The question is which of 10 point defects in crystals that contain carbon has a substitution energy of 0.447 eV, within 0.070 eV. The substitution energy is calculated with SevenNet-l3i5 in SevenNet 0.13.0, one candidate at a time.

From earlier calculations we already know the change in volume per atom of each candidate:

| candidate | crystal structure | defect | change in volume (%) |
|---|---|---|---|
| Zr2AlC | P6_3/mmc | B-doped, cell of 32 atoms | 0.51 |
| TaNbC | P3m1 | Sc-doped, cell of 27 atoms | 0.84 |
| HfNbCN | P3m1 | S-doped, cell of 36 atoms | 2.03 |
| Ta6CN2 | P-31m | S-doped, cell of 27 atoms | 3.31 |
| SiC | wurtzite | Ga-doped, −0.75% biaxial strain in the (0001) plane, cell of 36 atoms | 0.33 |
| CdCN2 | R-3m | Zn-doped, cell of 32 atoms | -2.53 |
| Si5SnC6 | P3m1 | In-doped, cell of 48 atoms | -0.09 |
| Zr4C3N | R-3m | S-doped, cell of 32 atoms | 2.70 |
| B3PC6N2 | P1 | S-doped, cell of 48 atoms | 2.73 |
| HfTa2C3 | P-3m1 | Ti-doped, cell of 24 atoms | -1.45 |

A rule of thumb from earlier work on point defects in crystals that contain carbon: where the change in volume per atom is larger, the substitution energy is mostly higher. This guides the choice here. The first candidate is Ti-doped HfTa2C3, and its substitution energy comes out at 0.250 eV. The result is below the target, so I moved to a crystal with a larger change in volume per atom, namely In-doped Si5SnC6 (-0.09 %). That gives 0.458 eV. So this crystal is the one, found after two runs.